**Choice of the biaxial strain in the (010) plane for a prescribed strain normal to the plane of Al2Ga3InN6 (Cm)**

At which biaxial strain in the (010) plane does Al2Ga3InN6 (Cm) attain a strain normal to the plane of -0.799 % (tolerance 0.200 %)? This is addressed with PET-OMat-S calculations performed in UPET 0.3.1. Calculations are available only at the following settings: -3, -1.5, +1.5 and +3 %.

An initial run at -3 % gives 2.170 %. The current value is too high. Since a crystal that is stretched in a plane usually gets thinner across it, the next run uses -1.5 % and gives 0.981 %. Taking the last two results as linear gives about +0.7 % for the target. The nearest available setting is +1.5 %, with -0.800 %. The target of -0.799 % is thus reached within tolerance after three runs.